Target minimum direct gap of GeSn (zinc blende): determination of the required thickness of a hydrogen-capped film with (110) faces

At which thickness of a hydrogen-capped film with (110) faces does the minimum direct gap of GeSn (zinc blende) come to 1.329 eV, within 0.070 eV? This is answered by r2SCAN+rVV10 calculations carried out in VASP. The calculations were based on structures previously relaxed with PBE. Calculations can be carried out only at 4.4, 6.6, 8.8 and 11 Å.

The first run, at 11 Å, gives 0.617 eV. With the end of the range already tried and found too low, the remaining settings all lay on one side. Of these, 6.6 Å was chosen next. It gave 1.292 eV. This is within the tolerance, and the search ends.